The target is a strain normal to the plane of −1.0 % for GaInAs2 (P-4m2), with a tolerance of 0.1 %. The setting varied is the biaxial strain in the (001) plane. Each run uses LDA in CP2K 2026.2. Calculations are available only at -1, -0.5, +0.5 and +1 %.

The search starts at −0.5 %. The result is 0.5 %. A result that is too high calls for a change of setting. The change is chosen because a crystal that is stretched in a plane usually gets thinner across it. +0.5 % is taken next. It yields −0.5 %. A straight line through the last two runs reaches the target at about +1.00 %. The nearest available setting is +1 %. It gives −1.0 %. This value is close enough to the target. The search is complete.